The Poisson's ratio of PbSe (rock salt) as a function of pressure

Calculations with PBE, run in Quantum ESPRESSO, are used to locate the pressure at which the Poisson's ratio of PbSe (rock salt) comes to 0.264, with a tolerance of 0.004. Calculations are available at 0, 2, 4 and 6 GPa and at no other settings.

The search opens with a run at 0 GPa, which gives 0.256. Too low a value from the first run, made at the end of the available range, leaves only one direction open. The next run therefore uses 2 GPa and gives 0.274. The neighbouring settings 0 GPa and 2 GPa bracket the target of 0.264, yet neither result lies within the tolerance. The closer of the two is 0 GPa, with 0.256. A straight line between the two results reaches the target at about 0.9 GPa.